**Screening crystals that contain titanium for a chosen value of the elastic constant C33**

To find which of 9 crystals that contain titanium reaches an elastic constant C33 of 210.3 GPa within 9.0 GPa, the candidates are calculated one by one with PET-OMAD-S in UPET 0.3.1.

For each candidate, the formation energy is already known from earlier calculations and is given in the following table.

| candidate | structure | formation energy (eV/atom) |
|---|---|---|
| Ti4MoN5 | R-3m | −1.6300 |
| TiAl6W | P4/mmm | −0.2769 |
| TiNbAl10 | R-3 | −0.2251 |
| TiNbAl2Ru4 | P4/mmm | −0.7229 |
| TiPt6Si2 | P-62m | −0.6437 |
| Ti4CN3 | P4/mmm | −1.7350 |
| ZrTiTa12 | R-3 | 0.0339 |
| TiTa4WC6 | P3m1 | −0.6069 |
| TiS | NiAs type | −1.6044 |

Earlier results for crystals that contain titanium show that those with a higher formation energy mostly have a lower elastic constant C33. This guides the choice among the candidates.

With ZrTiTa12 as the first candidate, the result is 198.9 GPa. Since the value is too low, a crystal with a lower formation energy is chosen next. This is TiNbAl10, with −0.2251 eV/atom, and it gives 213.4 GPa. This crystal is therefore the one that was sought.